Adjusting pressure to reach a specified volume per atom in La2AlFeO6 (P4/mmm)

The aim is to find the pressure at which La2AlFeO6 (P4/mmm) has a volume per atom of 11.076 Å³, within 0.030 Å³. Each run is a PBE calculation in VASP. No settings other than 0, 3, 6 and 12 GPa can be run.

The search begins at 0 GPa, which gives 11.241 Å³.

The result so far is too high, and pressure lowers the volume per atom. This points to 3 GPa. Result: 11.072 Å³.

This matches the target within tolerance. Two runs in total.

An interpolation between the runs gives about 2.93 GPa for exactly 11.076 Å³.